Notes on biaxial strain in the (0001) plane and the target volume per atom of RbLaAsCl (R3m)

Goal for RbLaAsCl (R3m): find the biaxial strain in the (0001) plane that gives a volume per atom of 32.42 Å³, to within 0.04 Å³. Runs are done in VASP at the PBEsol level. We can set up runs at -1, -0.5, 0, +0.5 and +1 % and at no other setting.

Beginning with 0 %, the value comes out at 32.78 Å³. Stretching a crystal usually gives it more volume. With the value too high, that points to -1 % as the next setting. Result: 32.41 Å³. Close enough to 32.42 Å³. Stopped after two runs. Between the runs, the exact value of 32.42 Å³ would be hit at roughly -0.973 %.